**A screen of crystals of space group P3m1 for a chosen effective hole mass**

The task is to find, among 16 crystals of space group P3m1, a crystal with an effective hole mass of 0.14 mₑ, within 0.03 mₑ. Each candidate is calculated in turn with PBEsol in GPAW 26.7.0. Before these calculations, all structures had been relaxed with PBE. Here is the minimum direct gap of each candidate, as found in earlier calculations.

```
candidate   minimum direct gap (eV)
CdZnS2                        1.117
MgZn2Cd3S6                    1.304
CsAu3AsCl                     0.759
Tl3BiSbCl9                    2.648
CsAu3PCl                      0.709
AlGaInP3                      0.968
ZnCd3Se4                      0.433
ZnPb2Te2S                     0.903
MgZn3Te4                      1.102
GaAlP2                        1.502
Zn3HgS4                       0.662
YGa2N3                        1.460
GeSn2Te2Se                    0.399
CsAu3SbCl                     0.844
Zn3CdTe4                      0.683
Al5GaAs6                      1.131
```

Among crystals of space group P3m1, a larger minimum direct gap has mostly gone with a larger effective hole mass in earlier results, which helps us decide what to try.

1. First up is Zn3CdTe4. Its effective hole mass is 0.20 mₑ.
2. With the result above the target, the next choice is Zn3HgS4, which has a smaller minimum direct gap of 0.662 eV. Its result is 0.36 mₑ.
3. The rule of thumb does not hold for Zn3HgS4, whose result moved away from the target. Other factors besides the minimum direct gap matter, so we carry on. Since the result is above the target, we pick a crystal with a smaller minimum direct gap, namely ZnCd3Se4 (0.433 eV). It gives 0.14 mₑ.

This crystal is the one we were looking for, and the search stops here.